## A target volume per atom among crystals of space group P-3m1

The question is which of 13 crystals of space group P-3m1 has a volume per atom of 27.77 Å³, within 0.70 Å³. The volume per atom is calculated one candidate at a time with SevenNet-l3i5 in SevenNet. Each candidate's mean atomic mass is already known. The table below shows these values.

```
candidate,mean atomic mass (u)
AlInCu2S4,49.64
CdSn2S3,74.33
Ge2Sn,87.99
ZrNb3C2N2,52.75
Pr2O3,65.96
Co3Ni2Pd,66.77
ZnCd2F6,44.91
CoNiAs2,66.87
Cu3Bi2PS6,69.33
Hf2TiN3,74.48
TiMo5N6,50.97
Cd3Te2Se,111.90
Ge2SnTe3,107.80
```

Earlier results for crystals of space group P-3m1 show that those with a higher mean atomic mass mostly have a larger volume per atom. This trend guides the choice of candidates. The calculation for ZrNb3C2N2 comes first. It yields 11.54 Å³. Too low, so we move to a higher mean atomic mass. The candidate is Ge2SnTe3, at 107.80 u. The calculation yields 29.04 Å³. This is too high. A crystal with a lower mean atomic mass is next: Hf2TiN3, with 74.48 u. It gives 11.02 Å³. The value is below the target. The next candidate needs a higher mean atomic mass. Ge2Sn has 87.99 u and gives 27.37 Å³. This crystal fulfils the target of 27.77 Å³. The search is complete.